Selection from crystals that contain tantalum for a given shear modulus

Goal: among 13 crystals that contain tantalum, one with a shear modulus of 126.8 GPa, within 4.0 GPa. Candidates run one by one with PET-MAD-S 1.6 in UPET.

Each candidate already has a calculated formation energy, listed below.

\begin{tabular}{lrr}
\hline
candidate & structure & formation energy (eV/atom) \\
\hline
Ta3W5 & Im-3m & -0.0792 \\
ZrTa3C4 & Pmmm & -0.8136 \\
HfTa4C5 & C2/m & -0.8213 \\
Ta3V7C6 & P-62m & -0.3272 \\
SrTa3C6 & R3m & -0.0235 \\
TaSiC2 & R-3m & 0.1475 \\
Hf2TaSi3C6 & P3m1 & -0.2024 \\
Ta2Al5Cu & P4/mmm & -0.2594 \\
TaWMo2As6 & Cm & -0.2894 \\
TiTaW6 & Pmmm & -0.0756 \\
Ta2Mo & Fmmm & -0.0614 \\
Ta6AlSiB4 & C2/m & -0.5518 \\
Ta5AlC6 & Pmmm & -0.6184 \\
\hline
\end{tabular}

Among crystals that contain tantalum, a higher formation energy has mostly gone with a lower shear modulus in earlier results. The choice follows this. Run 1 is HfTa4C5, with shear modulus at 144.1 GPa. This is too high, so a crystal with a higher formation energy is taken next: Ta5AlC6, whose formation energy is -0.6184 eV/atom. It gives 173.3 GPa. Ta5AlC6 moved away from the target, against the rule of thumb, so formation energy is not all that counts. The search continues. To bring the result down, Ta2Al5Cu was tried, having a higher formation energy of -0.2594 eV/atom. It gives 110.9 GPa. The last two results, joined by a straight line, reach the target at a formation energy of approximately -0.3509 eV/atom. The next candidate is therefore Ta3V7C6 (-0.3272 eV/atom), giving 125.7 GPa. This crystal meets the target of 126.8 GPa within tolerance. Search ends.